The target is a substitution energy of 1.16 eV, within 0.07 eV, among 9 point defects in crystals that contain germanium. Each candidate is calculated in turn with PBE, using GPAW 26.7.0.

Known values of the distance to the site's neighbours from earlier calculations are collected for all candidates here.

```
candidate   crystal structure                      defect  mean distance to neighbours (Å)
TiPtGe           half-Heusler  Ir-doped, cell of 24 atoms                           2.5646
ZnGeSeC                   R3m  Br-doped, cell of 28 atoms                           2.5971
Ge2SnTeSe2               P3m1  Ga-doped, cell of 24 atoms                           2.8081
Si6GeSn                 P-42m  Sb-doped, cell of 32 atoms                           2.6209
Ge2Sn                    P3m1  Al-doped, cell of 24 atoms                           2.6493
VGe3                    Pm-3n  Al-doped, cell of 32 atoms                           2.9383
SiGe2Sn                  P3m1   B-doped, cell of 36 atoms                           2.2188
Si5GeN8                    Pm   C-doped, cell of 28 atoms                           1.8376
WSiGe                    I4mm  Mo-doped, cell of 27 atoms                           2.6810
```

Within point defects in crystals that contain germanium, earlier results link a larger distance to the site's neighbours to a lower substitution energy in most cases, which guides the choice of candidates. Ga-doped Ge2SnTeSe2 comes first. Its substitution energy is 0.15 eV. The value is below the target. A candidate with a smaller distance to the site's neighbours, Ir-doped TiPtGe at 2.5646 Å, gives 0.60 eV. Linear estimate: a distance to the site's neighbours near 2.2616 Å. The closest remaining candidate is B-doped SiGe2Sn, at 2.2188 Å, with a result of 1.25 eV. Results so far, together with the search rule, put the distance to the site's neighbours of the sought crystal between 2.2188 Å and 2.5646 Å. Among the untried candidates, none lies in this range, so the search stops here after three runs. The closest value, 1.25 eV, was that of B-doped SiGe2Sn.